Finding the biaxial strain in the (100) plane that gives Hf2TiNbN4 (Pmmm) a wanted in-plane stress

Here we search for the biaxial strain in the (100) plane that gives Hf2TiNbN4 (Pmmm) an in-plane stress of 10.11 GPa, within 1.00 GPa, using PBEsol in Quantum ESPRESSO 7.5. Keep in mind that runs can be done at -2, -1, +1 and +2 % and nowhere in between.

The first run, at -1 %, gives -5.70 GPa. Because more stretching needs more tensile stress, a value that is too low points to +2 %. That run gives 10.62 GPa. That is close enough to the target of 10.11 GPa, and we are done after two runs.